The question: at which biaxial strain in the (001) plane does the density of LuAu (CsCl type) reach 14.14 g/cm³, within 0.03 g/cm³? Calculations with r2SCAN in the unnamed plane-wave code answer it. Only the settings -1.5, 0, +1.5 and +3 % are open to us.

The first run, at 0 %, gives 14.34 g/cm³. So far the value is too high. We know that stretching a crystal usually lowers its density. The search therefore moves to +3 %. The result is 13.99 g/cm³. A straight line through the last two runs reaches the target at about +1.7 %. The nearest available setting is +1.5 %. It gives 14.15 g/cm³. The target was 14.14 g/cm³. This result lies within the tolerance, so we stop after three runs.